The runs below seek the biaxial strain in its plane at which HfSn3Se8 (single layer) has a film height of 3.296 Å, within 0.008 Å. All of them were carried out with PET-OMAD-S in UPET 0.3.1. Runs can be carried out at -2, -1, 0, +1 and +2 % and at no other settings.

At +2 %, the starting point, the calculation yields 3.138 Å. The search began at one end of the settings, where the result turned out too low. Only one direction was left open after that, and the following run, at 0 %, gave 3.200 Å.

According to a linear estimate based on the last two runs, the target is reached at about −3.1 %. The nearest available setting is −2 %, where the result is 3.293 Å. At −2 % the calculation gives 3.293 Å, close enough to 3.296 Å, and the search ends after three runs.